Which biaxial strain in the (100) plane brings the volume per atom of Fe4Ni5Pt (P2/m) to 11.549 Å³, within 0.020 Å³, can be answered with SevenNet-0 calculations in SevenNet, and that is what was done here. Keep in mind that the available settings are limited to -4.5, -3, -1.5 and 0 %.

At 0 %, the first result is 11.713 Å³.

Because stretching a crystal usually gives it more volume, a result that is too high points toward -1.5 %. Running that setting gives 11.551 Å³. This is close enough to the target of 11.549 Å³, and the search ends after two runs.